Adjustment of strain along [11-20] under uniaxial stress to a target density in WMoN2 (P3m1)

For WMoN2 (P3m1), the strain along [11-20] under uniaxial stress is sought at which the density equals 12.786 g/cm³ within a tolerance of 0.010 g/cm³. The calculations use PBEsol in VASP. At settings other than 0, +1.2, +2.4 and +3.6 %, no runs could be done.

The first run, at +3.6 %, gives 12.644 g/cm³. The current result is too low, and stretching a crystal usually lowers its density. This fixes the side on which the next setting is chosen. At +1.2 % the calculation gives 12.790 g/cm³. This result is close enough to the target of 12.786 g/cm³, so the search stops here, after two runs in total.